Tuning the volume per atom of CdPbTeSe (R3m) through the share of Se replaced by S

For CdPbTeSe (R3m), the goal is a volume per atom of 28.068 Å³ within 0.080 Å³, and SevenNet-0 calculations in SevenNet are used to find the share of Se replaced by S that achieves it. Because the runs could be performed only at 0, 33.3, 66.7 and 100 %, the search for the wanted value is restricted to these settings.

We begin at 100 %, which yields 27.481 Å³. With the first run at a limit of the range and its value too low, the search could move in one direction only. It turned next to 33.3 %, and the result was 28.562 Å³. From the last two runs, a linear estimate puts the target at roughly 64 %. At 66.7 %, the closest setting available, the result is 28.050 Å³. The result falls within the tolerance, which ends the search after three runs.